Target for ZnHg7Te5Se3 (R3m): a mean nearest-neighbour distance of 2.717 Å, within 0.001 Å. I vary the biaxial strain in the (0001) plane and calculate each setting with PET-OMAD-S in UPET 0.3.1. The settings available to me are 0, +0.75, +1.5 and +2.25 %, and no others.

First run at +1.5 %: 2.711 Å. The value so far is too low. Since stretching a crystal usually moves its atoms apart, I moved to +2.25 %, which gives 2.717 Å. That is within the tolerance, so I stop here after two runs.